For YAlInN3 (P3m1), the biaxial strain in the (0001) plane is varied until the band gap comes to 2.274 eV, within 0.010 eV. The calculations use G0W0@PBE in VASP. Structure relaxation was done separately, with PBEsol, before these calculations. No settings other than -3, -2, -1 and 0 % can be run.

The search begins at 0 %, which gives 2.309 eV. Too high at the extreme setting, so the next run moves inward. At -2 % the result is 2.191 eV. A linear estimate from the last two runs puts the target near -0.6 %. The next run is at -1 %, the closest setting available, and gives 2.270 eV. This matches the target within tolerance. Three runs in total.